## Worked example: finding the pressure at which TiRu (CsCl type) reaches a chosen lattice parameter a

Here is a search problem. For TiRu (CsCl type), at which pressure does the lattice parameter a come to 3.007 Å within 0.001 Å? The runs use LDA in VASP. For this exercise, a calculation can be done at 0, 1.5, 3 and 4.5 GPa, but not in between or beyond these values.

Run one is at 0 GPa and yields 3.024 Å.

The current value is too high, and pressure usually shortens the lattice parameters. Both together point to 1.5 GPa as the next setting. Running it gives 3.018 Å.

A linear estimate from the last two runs puts the target at roughly 4.2 GPa. The nearest setting we can use is 4.5 GPa, which gives 3.007 Å.

We are within the tolerance now, and the search stops.

The table below lists every run described above, in the order in which it was made.

| pressure (GPa) | a (Å) |
|---|---|
| 0 | 3.024 |
| 1.5 | 3.018 |
| 4.5 | 3.007 |